## Protocol: setting the density of In2O3 (R-3c) through the share of In replaced by Al

For In2O3 (R-3c), the share of In replaced by Al is to be found at which the density comes to 5.221 g/cm³ ± 0.200 g/cm³. Each setting is calculated with LDA in VASP. Calculations are available only at the following settings: 0, 25, 50, 75 and 100 %.

The first run, at 25 %, gives 6.889 g/cm³. This is too high. One run does not show which way to move, so a second run is made at 50 %. It gives 6.332 g/cm³.

A linear estimate from the last two points puts the target near 100 %, so the run is made at 100 %, the closest setting available, and gives 4.043 g/cm³. Assuming a straight-line dependence through the last two runs, the target would be met at about 74 %. At 75 %, the nearest available setting, the result is 5.234 g/cm³. This value satisfies the tolerance, so the protocol stops at this point.